### Finding the pressure at which WC (WC type) reaches a target basal-plane Drude plasma energy

At which pressure does the basal-plane Drude plasma energy of WC (WC type) reach 3.290 eV, within 0.007 eV? Calculations with PBE in Quantum ESPRESSO are used to find it. Only the settings 0, 4, 8 and 12 GPa are available for runs.

The first run, at 0 GPa, gives 3.153 eV.
Too low at the extreme setting, so the next run moves inward. At 8 GPa the result is 3.242 eV.
A linear estimate from the last two runs puts the target near 12.3 GPa. The next run is at 12 GPa, the closest setting available, and gives 3.286 eV.
That meets the target of 3.290 eV. Search complete.